For TaRu (P4/mmm), we looked for the biaxial strain in the (001) plane at which the strain normal to the plane was −1.26 %, give or take 0.20 %. We ran MACE-MPA-0 in MACE 0.3.16 at one setting after another. We could only run calculations at -2, -1, +1 and +2 %, so we limited the search to these settings.

We started at −1 % and got 1.05 %. We were too high at this stage. Since a crystal that is stretched in a plane usually gets thinner across it, we moved to +2 %, on the side that should correct this. That run gave −2.83 %. From the last two points, a straight line gave about +0.8 % for the target. The nearest available setting was +1 %. It gave −1.27 %. This met the target of −1.26 % within the tolerance, so we stopped.